Progress report: biaxial strain in the (100) plane and the maximum atomic spin moment of Fe4Ni (C2/m)

For Fe4Ni (C2/m), I want to know at which biaxial strain in the (100) plane the maximum atomic spin moment equals 2.61 μB to within 0.01 μB. I run the unnamed code with PBE at a series of settings to find out. My runs are restricted to -1.5, 0, +1.5 and +3 %.

At -1.5 % I get 2.42 μB.

First run: extreme setting, value too low. Remaining settings lie on one side. Run at +1.5 % gives 2.61 μB.

This meets the target within the tolerance, so I concluded the search after two runs.